The aim was a longitudinal speed of sound of 5.14 km/s for FeNi3 (Cu3Au type), within 0.01 km/s, by adjusting the share of Ni replaced by Co. All runs were EAM calculations in LAMMPS. The calculations can only be run at 0, 33.3, 66.7 and 100 %.

At 33.3 %, the starting point, the result was 5.33 km/s.

Since the result is above the target and one run says nothing about the direction, I ran a second calculation at 0 %, which came to 5.39 km/s.

That was the wrong direction. Going to the other side, at 66.7 %, gave 5.24 km/s.

The last step helped but fell short, so the next run went further, to 100 %. The result was 5.15 km/s.

That falls within the tolerance, so no further runs were needed.